We sought, among 13 crystals of space group R3m that contain carbon, a crystal with a density of states near the Fermi level of 0.483 states/eV per atom to within 0.020 states/eV per atom. Candidates were calculated one after another with r2SCAN+rVV10 using VASP. All structures used here were relaxed beforehand with PBE.

The mean atomic mass of each candidate is already known and is listed below.

```
candidate	mean atomic mass (u)
ZrTaSiC	78
VWPC	69
HfTaSiC	100
Al4SiC2	23
VWCO	66
TaNbSiC	78
TiWCN	64
VWAsC	80
TiCrCN	31
Al4SnC2	36
VWCN	65
NbSiC2	36
SiGe2C	46
```

Earlier results establish a tendency within crystals of space group R3m that contain carbon: those with a higher mean atomic mass mostly have a higher density of states near the Fermi level. The candidates were chosen with this in mind.

1. The first candidate, TiWCN, gives a density of states near the Fermi level of 0.319 states/eV per atom.
2. With the value below the target, the search moved to VWAsC, a crystal with a higher mean atomic mass (80 u), which gives 0.561 states/eV per atom.
3. To lower the result, we selected a crystal with a lower mean atomic mass: VWPC, at 69 u. Its calculation yields 0.495 states/eV per atom.

Thus VWPC, with a result of 0.495 states/eV per atom, fulfils the target of 0.483 states/eV per atom.